**In2TeC (R3m): share of Te replaced by S required for a given mean nearest-neighbour distance**

This search determined the share of Te replaced by S at which the mean nearest-neighbour distance of In2TeC (R3m) equalled 2.368 Å within 0.005 Å, using MACE-MPA-0 in MACE 0.3.16. Only the settings 0, 33.3, 66.7 and 100 % were open to calculation.

Starting at 66.7 %, the calculation returned 2.309 Å. The result fell short of the target, but one run alone did not indicate the direction. A second run at 100 % gave 2.278 Å. From the last two runs, a linear estimate placed the target at roughly 3 %. The nearest setting available was 0 %, which gave 2.370 Å. The target of 2.368 Å was thereby met within the tolerance, and the search ended after three runs.